Finding the biaxial strain in the (001) plane that gives TaNb3C2N2 (Pmm2) the volume per atom we want

This example shows how to search for the biaxial strain in the (001) plane that brings the volume per atom of TaNb3C2N2 (Pmm2) to 11.105 Å³, within 0.010 Å³. Each run is a PBEsol calculation in VASP 6.6.1. Runs are possible at 0, +0.5, +1 and +1.5 %, and at no other settings in between or beyond these.

At 0 %, the first run comes out at 10.948 Å³.

At the moment the value is too low. It helps to recall that stretching a crystal usually gives it more volume. Following this, we choose +1 %, and the result is 11.105 Å³. That falls within the tolerance, and the search is complete.